# Step by step: reaching a chosen distance to the site's neighbours in GeO2 (rutile) by changing the share of Ge replaced by Pb

At which share of Ge replaced by Pb does the distance to the site's neighbours of GeO2 (rutile) reach 1.8949 Å, within 0.0100 Å? We answer this with calculations using PET-OMAD-S in UPET 0.3.1. Runs are available at 0, 6.25, 12.5 and 25 % and at no other settings.

We start at 6.25 % and get 2.0961 Å. The value is above the target, but a single run does not show the direction. A second run at 25 % gives 2.1101 Å. Since the value moved away from the target, we switch direction and run at 0 %, which gives 1.8951 Å. That result is close enough to 1.8949 Å, and we can stop.